## Finding the biaxial strain in the (001) plane for a target strain normal to the plane in Si2CN4 (Aea2)

At which biaxial strain in the (001) plane does the strain normal to the plane of Si2CN4 (Aea2) come to -0.747 %, within 0.100 %? This is answered with calculations in VASP, using PBE. The available settings are limited to -2, -1, +1 and +2 %.

We begin with a run at +1 %. This gives -0.529 %. The last value was too high. It is known that a crystal that is stretched in a plane usually gets thinner across it. We therefore try +2 %. With this setting the result is -1.086 %. Settings +1 % and +2 % sit next to each other in the range. Their results bracket the target of -0.747 %. Yet both are outside the tolerance. We report +1 % as the closest, with -0.529 %. A linear estimate between them gives about +1.4 %.